Which pressure gives Fe2AsI (R3m) a lattice parameter c of 20.3968 Å, within 0.0400 Å? We answer this with rev-vdW-DF2 calculations in VASP. We treat the settings as a discrete list: 1.5, 3, 4.5 and 6 GPa. A run at any value outside this list is not possible.

We start with 3 GPa and obtain 20.0464 Å. The last value is too low, and pressure usually shortens the lattice parameters. So we step to 1.5 GPa, where the calculation returns 20.3883 Å. With this value inside the tolerance, the search is complete after two runs.